### The thickness of a film with (11-20) faces that brings AlGaBAs3 (P3m1) to a chosen mean nearest-neighbour distance

Which thickness of a film with (11-20) faces puts the mean nearest-neighbour distance of AlGaBAs3 (P3m1) at 2.218 Å, allowing 0.002 Å either way? Runs with PET-OMat-S in UPET provide the answer. The calculations could be run only at 3.8, 5.8, 7.7 and 9.6 Å.

The search begins at 5.8 Å, which gives 2.225 Å.

The value is too high. One run cannot tell us the direction, so we try 3.8 Å next. The result is 2.217 Å.

With 2.217 Å at 3.8 Å, the target of 2.218 Å is met. Two runs were needed in all.